Using PET-OMat-S in UPET, we went through 10 crystals of 5 elements one candidate at a time, looking for one with a bulk modulus of 45.0 GPa, within 3.0 GPa. Earlier calculations give the mean nearest-neighbour distance for every candidate, as summarised in the following table.

```json
[
  {"candidate": "Al6Ag2AsP3Te4", "structure": "Fmm2", "mean nearest-neighbour distance (Å)": 2.52},
  {"candidate": "Si3Ge2Sn2PbC4", "structure": "P1", "mean nearest-neighbour distance (Å)": 2.07},
  {"candidate": "Al3Ga2In3P3N5", "structure": "Cm", "mean nearest-neighbour distance (Å)": 2.08},
  {"candidate": "Ga6In6SbAs2P9", "structure": "Pm", "mean nearest-neighbour distance (Å)": 2.47},
  {"candidate": "Al4In2BiAs4P", "structure": "P3m1", "mean nearest-neighbour distance (Å)": 2.52},
  {"candidate": "BaSrMgReO6", "structure": "F-43m", "mean nearest-neighbour distance (Å)": 2.14},
  {"candidate": "BeCu2GeTe3Se", "structure": "P1", "mean nearest-neighbour distance (Å)": 2.41},
  {"candidate": "SrFeReAsO6", "structure": "R3", "mean nearest-neighbour distance (Å)": 1.97},
  {"candidate": "Al5CoNi2PtRu", "structure": "Amm2", "mean nearest-neighbour distance (Å)": 2.51},
  {"candidate": "GaInCd4Ag2Se8", "structure": "Amm2", "mean nearest-neighbour distance (Å)": 2.60}
]
```

Earlier work on crystals of 5 elements shows that their mean nearest-neighbour distance and bulk modulus mostly move in opposite directions: a larger mean nearest-neighbour distance tends to mean a lower bulk modulus. This informs our choice. For Ga6In6SbAs2P9, the first candidate, we obtain 60.1 GPa. Since the value is too high, the next candidate should have a larger mean nearest-neighbour distance. We chose Al6Ag2AsP3Te4, with 2.52 Å, and found 56.4 GPa. To bring the result down, we pick a crystal with a larger mean nearest-neighbour distance, namely GaInCd4Ag2Se8 (2.60 Å), and obtain 44.8 GPa. This is close enough to 45.0 GPa to satisfy the tolerance, and we take this crystal as the result.